Sought: the share of As replaced by Sb that gives Al4As3P (P-43m) a formation energy of -0.187 eV/atom, within 0.010 eV/atom. All runs were made with PBEsol in Quantum ESPRESSO. No settings other than 0, 33.3, 66.7 and 100 % were considered in the calculations.

The first run, at 33.3 %, gives -0.356 eV/atom. The result lies below the target. To find the direction, a second run is performed at 66.7 %, which yields -0.266 eV/atom. By a linear estimate from the last two runs, the target lies at about 96 %. The run is made at the nearest available setting, 100 %, and gives -0.193 eV/atom. The target is met: 100 % gives -0.193 eV/atom, after three runs in total.